We seek, among 9 crystals that contain caesium, a crystal whose band gap is 0.83 eV, to within 0.10 eV. Candidates are calculated one after another with PBE+D3(BJ) in SIESTA. The table below lists the mean atomic masses of the candidates, which are already known.

| candidate | structure | mean atomic mass (u) |
|---|---|---|
| Cs2CdClF3 | Immm | 67.2 |
| Cs2InAgBr6 | Fm-3m | 96.8 |
| CsGeBr2Cl | Cm | 80.2 |
| Cs2CdCl2F2 | I4/mmm | 69.6 |
| CsSb2Se4 | P-1 | 98.9 |
| Cs2InAgI6 | Fm-3m | 125.0 |
| CsAsO2 | Pbcm | 60.0 |
| Cs2AgBiI4Br2 | I4/mmm | 125.0 |
| CsHgF3 | cubic perovskite | 78.1 |

Among crystals that contain caesium, a higher mean atomic mass has in earlier results mostly gone together with a smaller band gap. The search draws on this tendency.

1. The first candidate is CsAsO2. Its band gap comes out as 3.55 eV.
2. The result exceeds the target. We therefore turn to CsSb2Se4, whose mean atomic mass of 98.9 u is higher. Its value is 0.82 eV.

With this result the target is met within the tolerance. This crystal is the answer, and the search took two runs.